The goal is to find the pressure at which the linear thermal expansion coefficient at 300 K of NbP (I4_1md) comes to 5.7 ×10⁻⁶/K, give or take 0.1 ×10⁻⁶/K. The tool for this is PET-OMAD-S, run in UPET. Runs were possible at a fixed set of values, namely 0, 3, 6 and 12 GPa.

At 0 GPa, the first calculation yields 6.8 ×10⁻⁶/K. The first result, from an end of the range, was too high. All remaining settings lie on one side of it. The next choice is 6 GPa. That run returns 6.4 ×10⁻⁶/K. The last step went the right way, but not far enough. The next run goes further, to 12 GPa, and gives 5.7 ×10⁻⁶/K. That is within the tolerance, so the search ends here.